Among 12 crystals that contain germanium, one with a formation energy of -0.425 eV/atom (tolerance 0.100 eV/atom) is sought. Candidates are calculated one after the other with SevenNet-0 in SevenNet.

The following table lists the volume per atom of each candidate, taken from earlier calculations.

```
candidate   structure  volume per atom (Å³)
Pd3IrSi3Ge         Pm                15.228
GeSnO4         I4_1md                11.195
W3MoSi7Ge        I4mm                13.891
ZrTiGe2O6         R3m                13.832
FeGe           P6/mmm                14.413
SnGeSiC           R3m                18.754
SiGeSn2O8       I-4m2                11.508
SiGe11             Cm                23.357
Zr2TiGe3O9       Amm2                13.885
Zr2HfGeO8        Amm2                11.488
Ge15C            Amm2                21.772
Sc2GeTe4         Cccm                29.834
```

Since earlier results for crystals that contain germanium show that a larger volume per atom mostly goes with a higher formation energy, the volume per atom serves as a guide in this search.

1. The first candidate is Ge15C, and its formation energy comes out as 0.145 eV/atom.
2. That is above the target, so we choose SnGeSiC, whose volume per atom of 18.754 Å³ is smaller. It gives 0.402 eV/atom.
3. The step to SnGeSiC increased the distance to the target. Clearly the volume per atom does not account for everything, so we continue. Since the value is too high, the next candidate is FeGe, with a smaller volume per atom of 14.413 Å³. Its result is -0.189 eV/atom.
4. Following a straight line through the last two results, the target should lie near a volume per atom of 12.680 Å³. The closest remaining candidate, ZrTiGe2O6 at 13.832 Å³, gives -2.335 eV/atom.
5. That is below the target, so we choose W3MoSi7Ge, whose volume per atom of 13.891 Å³ is larger. It gives -0.391 eV/atom.

The search is complete after five runs, with this crystal as the result.